It is asked at which biaxial strain in the (0001) plane the maximum zone-centre phonon frequency without LO shift of Ta2C (CdI2 type) reaches 684.82 cm⁻¹, within 1.00 cm⁻¹. The question is answered by calculations with PBEsol in GPAW. The settings open to calculation are restricted to -1.5, -1, -0.5 and 0 %.

The search is begun at -0.5 %, where 674.89 cm⁻¹ is obtained.
The result lies below the target, and one run does not indicate the direction of change. A second run is therefore made at -1 %, giving 681.35 cm⁻¹.
A straight line through the last two runs reaches the target at about -1.27 %. The nearest available setting is -1.5 %, which gives 687.62 cm⁻¹.
No setting meets the tolerance. The settings -1.5 % and -1 % are neighbours, and their results enclose the target of 684.82 cm⁻¹ without either coming close enough. Of the two, -1.5 % comes closest, giving 687.62 cm⁻¹. Interpolating linearly between them, the target would be reached at about -1.28 %.